Out of 12 crystals that contain cadmium, one is sought whose volume per atom equals 36.689 Å³ within 0.600 Å³. The volume per atom is computed candidate by candidate with PET-OMat-S in UPET.

The mean atomic mass is already known for every candidate. The table below lists it.

```
candidate	mean atomic mass (u)
Cd4TeSeS2 (Amm2)	90.04
CdNiGe8 (C222)	75.21
ZnCd2Hg2Se5 (Imm2)	108.62
Cd12TeSe9S2 (Cm)	93.81
CdCu2SiS4 (Ama2)	49.48
Cd3HgSe2S2 (Pmm2)	94.99
CdHg5Te6 (Pm)	156.75
Cd2Co3Ni3N2 (P-4m2)	60.57
MgCdHg2Te3S (Pmm2)	119.09
Zr4AlCdC2 (P-6m2)	66.04
ZnCd3Se4 (R-3m)	89.81
CdPbS2 (P4/mmm)	95.93
```

Earlier results for crystals that contain cadmium show that a higher mean atomic mass mostly goes with a larger volume per atom. This trend guides the choice of candidates.

1. The calculation begins with CdPbS2 and yields 24.119 Å³.
2. The result is below the target. Moving to a higher mean atomic mass leads to CdHg5Te6, whose mean atomic mass is 156.75 u. The calculation gives 36.960 Å³.

With this result the sought crystal is found. The search is complete.